# Finding the biaxial strain in the (001) plane at which Pb6Te2SeS3 (P2/m) reaches a chosen mean nearest-neighbour distance

For Pb6Te2SeS3 (P2/m), the question is what biaxial strain in the (001) plane gives a mean nearest-neighbour distance of 3.0839 Å, within 0.0020 Å. Runs at different settings were calculated in the unnamed plane-wave code with PBE. Calculations can only be carried out at the following settings: -1.5, 0, +1.5 and +3 %.

The first run, at 0 %, gives 3.0742 Å.

Because stretching a crystal usually moves its atoms apart, and the value at this point is too low, it makes sense to move to +1.5 %. This run gave 3.0841 Å.

Since this lies within the tolerance, no further runs are needed.